For SnSe2 (CdI2 type), the density depends on the biaxial strain in the (0001) plane. The search seeks a density of 6.099 g/cm³, within 0.004 g/cm³. The calculations use GPAW 26.7.0 with PBE+D3(BJ). Runs can be made at -1.5, -1, -0.5 and 0 % only.

The search starts at 0 %. This gives 6.012 g/cm³. So far the value was too low. The search moved to -0.5 % because stretching a crystal usually lowers its density. This run gave 6.039 g/cm³. A linear estimate from the last two runs puts the target near -1.61 %. The closest setting is -1.5 %, which gives 6.100 g/cm³. This is close enough to the target. The search took three runs in all.